**Progress on matching a set effective electron mass among crystals of space group Cmc2_1 that contain oxygen**

We have been working through 9 crystals of space group Cmc2_1 that contain oxygen to find one with an effective electron mass of 2.222 mₑ, within 0.070 mₑ, by calculating the effective electron mass of each candidate in turn with PBE in CP2K. Before these calculations, the crystal structures had been relaxed with PBEsol.

The band gap of each candidate is known from earlier calculations and is listed in the table below.

| candidate | band gap (eV) |
|---|---|
| ScTaO4 | 3.500 |
| TaVO4 | 0.543 |
| Ti2N2O | 2.137 |
| Si2As2O | 1.103 |
| Cs2LiVO4 | 4.020 |
| Li2PbO3 | 1.275 |
| Cs2VAgO4 | 2.782 |
| LaSbO4 | 2.128 |
| Si2P2O | 1.326 |

For crystals of space group Cmc2_1 that contain oxygen, previous results indicate that the effective electron mass tends to be larger where the band gap is larger, and the choice of the next candidate followed this trend. We began with TaVO4 and obtained an effective electron mass of 1.226 mₑ. This is too low, so we turned next to a crystal with a larger band gap, namely Si2P2O, whose band gap is 1.326 eV. It gave 0.422 mₑ. Against our expectation, Si2P2O took us further from the target, which shows that the band gap is not the only factor involved. The search went on nonetheless. As that fell short of the target, ScTaO4 followed, a crystal with a larger band gap (3.500 eV), and it gave 2.201 mₑ. This brought the search to an end after three runs: ScTaO4 gives 2.201 mₑ, as close to 2.222 mₑ as required.